### How the density of Si5SnC6 (P3m1) depends on biaxial strain in the (0001) plane

We want the biaxial strain in the (0001) plane at which Si5SnC6 (P3m1) has a density of 4.117 g/cm³, give or take 0.009 g/cm³. I used PBE+D3 in CP2K to find it. The settings available to me are -2.4, -1.6, -0.8 and 0 %, and nothing in between.

The first run, at 0 %, gives 4.058 g/cm³. The current value is too low. The relevant fact here is that stretching a crystal usually lowers its density. Following it, the next setting is -0.8 %. That run gives 4.116 g/cm³. This is close enough to 4.117 g/cm³. The search ends after two runs.